### Tuning the mean nearest-neighbour distance of NaZnAs (P4/nmm) by biaxial strain in the (001) plane

I now ask what biaxial strain in the (001) plane brings the mean nearest-neighbour distance of NaZnAs (P4/nmm) to 2.7021 Å, allowing a tolerance of 0.0010 Å. To find out, I carried out a series of PBEsol calculations in VASP. Calculations are available only at the following settings: -2.25, -1.5, -0.75 and 0 %.

At 0 %, the starting point, the result is 2.7252 Å. It is known that stretching a crystal usually moves its atoms apart. With the current value too high, this points me towards -1.5 %, where the result is 2.7126 Å. On a linear estimate from the last two runs, the target lies at about -2.75 %. The next run was therefore at -2.25 %, which is as close as the settings allow, and it gives 2.7021 Å. The result falls within the tolerance, and three runs were enough to reach it.